This section determines the biaxial strain in the (0001) plane at which the mean nearest-neighbour distance of TaMoSe2S2 (P3m1) reaches 2.4712 Å, within 0.0008 Å. The question is answered by calculations with PBE+D3(BJ) in VASP 6.6.1. For this purpose, computations are limited to the values -2.25, -1.5, -0.75 and 0 %.

The starting point is 0 %, which gives 2.4765 Å. The result so far is too high. The relation that stretching a crystal usually moves its atoms apart determines the side on which the search continues, and the calculation at −1.5 % yields 2.4663 Å. A straight line fitted to the last two values meets the target at approximately −0.78 %. The run at −0.75 %, the setting closest to this estimate, returns 2.4713 Å. This value lies within the tolerance, and the search concludes.

For reference, the runs are tabulated below in the order of their execution.

\begin{tabular}{lr}
\hline
strain (\%) & mean nearest-neighbour distance (Å) \\
\hline
0 & 2.4765 \\
-1.5 & 2.4663 \\
-0.75 & 2.4713 \\
\hline
\end{tabular}